Here it is shown how one of 8 films that contain silicon can be found with a density of states near the Fermi level within 0.02 states/eV per atom of 0.24 states/eV per atom. Each calculation is made with PBE in VASP 6.6.1 and covers a single candidate.

Before the search is started, the known values of mean nearest-neighbour distance for the candidates are listed, taken from earlier calculations.

<table>
<tr><th>candidate</th><th>crystal structure</th><th>film</th><th>mean nearest-neighbour distance (Å)</th></tr>
<tr><td>CoPdSi2(001)</td><td>P2_1</td><td>4.7 Å</td><td>2.351</td></tr>
<tr><td>ZrSi(010)</td><td>Cmcm</td><td>10.0 Å</td><td>2.675</td></tr>
<tr><td>Al2Si(10-10)</td><td>CdI2 type</td><td>7.4 Å</td><td>2.683</td></tr>
<tr><td>Si5C(11-20)</td><td>–</td><td>7 Å, Si at the surface</td><td>2.109</td></tr>
<tr><td>CoAuSi4(11-20)</td><td>R-3m</td><td>3.9 Å</td><td>2.291</td></tr>
<tr><td>TiSi(010)</td><td>–</td><td>8 Å, Ti at the surface</td><td>2.633</td></tr>
<tr><td>NiSi(001)</td><td>Pnma</td><td>8.5 Å</td><td>2.284</td></tr>
<tr><td>HfTi2NbSi4(010)</td><td>–</td><td>10 Å, Nb at the surface</td><td>2.504</td></tr>
</table>

Earlier results for films that contain silicon show that those with a larger mean nearest-neighbour distance mostly have a higher density of states near the Fermi level. This is used to guide the choice of the next candidate.

The first candidate is CoPdSi2(001), for which a density of states near the Fermi level of 0.56 states/eV per atom is obtained.

A smaller mean nearest-neighbour distance should bring the value down, so Si5C(11-20) is chosen, with 2.109 Å. Its result is 0.20 states/eV per atom.

The value is too low. The next candidate is therefore NiSi(001), whose mean nearest-neighbour distance of 2.284 Å is larger, and 0.52 states/eV per atom is found for it.

Here a search is seen to end without a result. The guiding rule and the values obtained so far suggest that the wanted mean nearest-neighbour distance lies between 2.109 Å and 2.284 Å. However, no remaining candidate has a mean nearest-neighbour distance in this window, so no further run is made. The closest value, 0.20 states/eV per atom, belongs to Si5C(11-20).